For ScTaO4 (Pc), the pressure is sought that brings the lattice parameter b to 5.0638 Å, within 0.0008 Å, using PBEsol calculations in GPAW 26.7.0. No setting other than 0, 3, 6 and 12 GPa can be run.

A first calculation at 0 GPa returns 5.0726 Å. So far the result is too high. Because pressure usually shortens the lattice parameters, the search moves to 6 GPa. The result there is 5.0643 Å. This matches the target within the tolerance. The search ends here, after two runs.